The aim was to find which of 14 crystals of space group Cm that contain selenium had a density of states near the Fermi level of 0.19 states/eV per atom, within 0.02 states/eV per atom. The density of states near the Fermi level was calculated with PBEsol in VASP 6.6.1, one candidate at a time.

Before the search, the volume per atom of each candidate was known from earlier calculations. The values were these.

| candidate | volume per atom (Å³) |
|---|---|
| Pt3TeSe4S | 20.3 |
| Ti2NiSe2S2 | 16.4 |
| Ca2Sn2Te3Se3 | 29.6 |
| Cu2HgGeTeSeS2 | 22.3 |
| GaAgTeSe | 22.1 |
| Cu2HgPbSeS3 | 22.5 |
| Cu2HgSnTeSeS2 | 23.7 |
| Cd2Cu2SeS3 | 21.3 |
| Cu2HgSiTe3Se | 26.0 |
| Ti2FeSeO3 | 12.2 |
| Ti2FeTe3Se | 20.8 |
| Ba2Sn2Te3Se3 | 33.7 |
| Ag2HgSiTeSe3 | 26.4 |
| Mn5SeS4 | 21.3 |

The choice of candidates followed earlier results for crystals of space group Cm that contain selenium, in which a larger volume per atom mostly came with a lower density of states near the Fermi level.

First, Ti2NiSe2S2 was calculated, giving 0.38 states/eV per atom. Since the value was above the target, the search moved to a larger volume per atom with Ti2FeTe3Se, at 20.8 Å³, which gave 0.86 states/eV per atom. Contrary to the rule of thumb, Ti2FeTe3Se gave a result further from the target. The volume per atom evidently did not decide everything, and the search continued. A result that high called for a larger volume per atom. The next candidate, Ba2Sn2Te3Se3, with a volume per atom of 33.7 Å³, gave 0.18 states/eV per atom. This was the crystal that had been looked for, and the search ended.